Here we have 14 crystals that contain nitrogen. We want one whose band gap is 2.96 eV, give or take 0.10 eV. The runs use rev-vdW-DF2 in CP2K, one candidate at a time. The atomic positions and cells had been relaxed with PBE before these runs.

Each candidate's mean atomic mass is known in advance. It is listed below.

| candidate | structure | mean atomic mass (u) |
|---|---|---|
| YScInN3 | P-3m1 | 48 |
| ScAlN2 | Pna2_1 | 25 |
| Sc2InN3 | Immm | 41 |
| YSc3Al4N8 | R-3m | 28 |
| YAl4GaN6 | Cm | 29 |
| Ge3Sn3N8 | R3 | 49 |
| ZnSnN2 | Pna2_1 | 53 |
| ScAlInN3 | P-3m1 | 38 |
| ScAl3Ga2B2N8 | Cm | 25 |
| ZrHf2Ti2N5 | Cm | 61 |
| Al2GaN3 | Cm | 28 |
| W5N6 | P6_3/mcm | 91 |
| ZnSiN2 | Pna2_1 | 30 |
| ScGaN2 | Pna2_1 | 36 |

Earlier results for crystals that contain nitrogen show a pattern. Those with a higher mean atomic mass mostly have a smaller band gap. We use this to choose the next candidate.

We start with ScAlInN3. The result is 0.98 eV. This is too low. So we pick a crystal with a lower mean atomic mass: ScAlN2, with 25 u. It gives 3.01 eV. So this is the crystal we were looking for.